## Dependence of the mean nearest-neighbour distance of TiAlGeN (P-6m2) on the pressure

At what pressure does the mean nearest-neighbour distance of TiAlGeN (P-6m2) come to 2.3401 Å, within 0.0009 Å? To find out, calculations were run with rev-vdW-DF2 in VASP 6.6.1. Calculations are available only at the settings 0, 1.5, 3 and 6 GPa.

At 1.5 GPa, the first calculation yields 2.3532 Å.
It is established that pressure usually brings the atoms closer together. Since the value so far is too high, the search moved to 3 GPa, where the calculation gave 2.3479 Å.
A linear estimate from the last two results places the target near 5.2 GPa. The closest setting that can be used is 6 GPa, and it yields 2.3403 Å.
This meets the target of 2.3401 Å within the tolerance, and the search concludes after three runs.